**A crystal with a set work function, chosen from films with (110) faces**

This section searches 9 films with (110) faces for one whose work function is 4.74 eV, within 0.03 eV. Each candidate is calculated in turn with PBE in GPAW. For each candidate, the mean nearest-neighbour distance is already known from earlier calculations and is given below.

```
candidate,crystal structure,film,mean nearest-neighbour distance (Å)
NiSiGe(110),half-Heusler,7.9 Å,2.3813
FeRu(110),CsCl type,8.4 Å,2.5334
LiAl(110),Fd-3m,11.2 Å,2.7258
TiTa(110),–,"9 Å, Ti at the surface",2.7366
TiNiCu(110),I4mm,6.6 Å,2.4925
TaAlCoRu(110),P4mm,8.8 Å,2.5401
Fe2CoNi(110),P4/mmm,4.1 Å,2.3855
AlGeAsSe(110),P4/mmm,16.4 Å,2.6185
Hf2NiRu(110),Heusler,11.4 Å,2.7156
```

Since earlier results for films with (110) faces show that those with a larger mean nearest-neighbour distance mostly have a smaller work function, the mean nearest-neighbour distance of each candidate offered a guide to where its work function would lie. Starting with Hf2NiRu(110), the calculation gives 4.04 eV. The result is too low. Turning to a smaller mean nearest-neighbour distance, the next candidate is Fe2CoNi(110) (2.3855 Å), which gives 4.75 eV. The search ends here, as this crystal is the one that was looked for.